At which share of S replaced by Te does the formation energy of Zn6SeS5 (P-4m2) come to -0.623 eV/atom, within 0.020 eV/atom? I used PBEsol calculations in GPAW 26.7.0 to find out. The answer has to come from runs at 0, 40, 60, 80 and 100 %, as I cannot run at any other setting.

A first calculation at 0 % gives -0.797 eV/atom.

The first run was at an extreme setting and gave a value that was too low. Only settings on one side of it remain, so I continued with 40 %, which gives -0.614 eV/atom.

The result meets the target of -0.623 eV/atom within the tolerance, so the search ends after two runs.

Interpolated between the runs, the value of exactly -0.623 eV/atom lies at about 38.0 %.